How to set the biaxial strain in the (001) plane so that Mg4HfTiO8 (P222_1) reaches a chosen volume per atom

At what biaxial strain in the (001) plane does Mg4HfTiO8 (P222_1) reach a volume per atom of 11.21 Å³, to within 0.01 Å³? Calculations with r2SCAN in VASP 6.6.1 can settle this. The choice is limited to 0, +0.8, +1.6 and +2.4 %, so any answer has to be one of those.

At 0 % the result is 11.14 Å³. The value so far is too low. Since stretching a crystal usually gives it more volume, the next setting to try is +1.6 %, and that gives 11.30 Å³. A straight line through the last two runs reaches the target at about +0.70 %. The nearest available setting is +0.8 %, which gives 11.22 Å³. That is within the tolerance, so the search stops here.